The search covered 10 crystals that contain yttrium, and the aim was a density of 5.9 g/cm³, within 0.1 g/cm³. The density was obtained for each candidate in turn with MACE-MPA-0+D3(BJ) in MACE.

For every candidate, the mean atomic mass had been known beforehand. The values are given below.

```
candidate          mean atomic mass (u)
Y2TiPbO6 (R32)                    52.89
YAl2Ga2InN6 (P1)                  40.10
Y3NbO7 (Cmcm)                     42.87
YSc4N5 (R-3m)                     33.88
YNbO4 (C2/c)                      40.97
LaYAl2O6 (P4/mmm)                 37.78
YAlN2 (P-4m2)                     35.98
YGa2N3 (P3m1)                     45.06
Y2Bi2Te3Se3 (Cm)                 121.55
Y5GaN6 (P-6m2)                    49.86
```

Previous results had indicated that, among crystals that contain yttrium, a higher mean atomic mass usually meant a higher density, and candidates were chosen with this in view.

Starting with Y3NbO7, the calculation gave 5.4 g/cm³.

This was too low, so a crystal with a higher mean atomic mass was taken next: Y2TiPbO6, whose mean atomic mass was 52.89 u. It gave 5.9 g/cm³.

This crystal matched the target, and the search was complete after two runs.